Adjusting pressure to reach a target lattice parameter a in InCu2Au (F-43m)

For InCu2Au (F-43m), the pressure is varied until the lattice parameter a comes to 6.16 Å within 0.01 Å, with each run calculated by PBEsol in SIESTA 5.4.2. The available settings are 0, 4, 8, 12 and 16 GPa, and runs at settings in between are not possible.

Starting at 12 GPa, the calculation gives 6.13 Å. So far the result is too low. It is known that pressure usually shortens the lattice parameters. Following this, the search moves to 4 GPa and obtains 6.22 Å.

Next, 8 GPa is chosen as the setting nearest to 9.3 GPa, where a straight line through the last two runs meets the target. It gives 6.17 Å. This lies within the tolerance, so the search ends here.